Biaxial strain in the (0001) plane needed for a chosen minimum direct gap in Si5GeN8 (R-3m)

At which biaxial strain in the (0001) plane does the minimum direct gap of Si5GeN8 (R-3m) reach 2.716 eV, within 0.004 eV? Calculations with RPBE in SIESTA 5.4.2 are used to find out. The geometries come from an earlier relaxation with PBEsol. For this, the options are -3, -2, -1 and 0 %, with nothing outside that list.

Run one is at 0 % and comes out at 2.529 eV.

Run one used an extreme setting, and its value was too low. That leaves settings on one side only, and -1 % comes next, giving 2.638 eV.

A straight line through the last two runs reaches the target at about -1.7 %. The nearest available setting is -2 %, which gives 2.717 eV.

Close enough to 2.716 eV, so no further runs are needed.